This search covers 12 crystals of space group P-6m2 that contain selenium. The target is a density of 9.0 g/cm³, within 0.1 g/cm³, and each candidate gets its own rev-vdW-DF2 run in CP2K. We already have the mean atomic mass for each crystal, listed below.

| candidate | mean atomic mass (u) |
|---|---|
| HgSnSe2 | 119 |
| NbAlTe2Se2 | 89 |
| NbGaTe2Se2 | 96 |
| TaSeS | 97 |
| TaPbSe2 | 137 |
| NbWSe4 | 99 |
| HfTaSe4 | 113 |
| NbSeS | 68 |
| NbW3Se8 | 106 |
| WMoSe4 | 99 |
| WMo3Se8 | 92 |
| NbInTe2Se2 | 103 |

Earlier results show a trend for crystals of space group P-6m2 that contain selenium. A higher mean atomic mass usually comes with a higher density. We choose candidates with this in mind. We calculate NbInTe2Se2 first and get 6.5 g/cm³. The value is below the target. We move to a higher mean atomic mass and try TaPbSe2 (137 u), which gives 9.1 g/cm³. That is the crystal we were after. The search ends.